Which strain along [11-20] under uniaxial stress puts the volume per atom of Li2TaNbO6 (R-3) where we want it

We want the strain along [11-20] under uniaxial stress at which Li2TaNbO6 (R-3) has a volume per atom of 10.921 Å³, give or take 0.020 Å³. The runs below use MACE-MPA-0 in MACE. You can't pick an arbitrary value here. Runs are possible only at -3, -1.5, 0, +1.5 and +3 %.

The first run, at 0 %, gives 11.025 Å³. At this point the result is too high. The physics helps here: stretching a crystal usually gives it more volume. So -1.5 % is the sensible next step, and it returns 10.935 Å³. That meets the target within the tolerance, and the search ends here.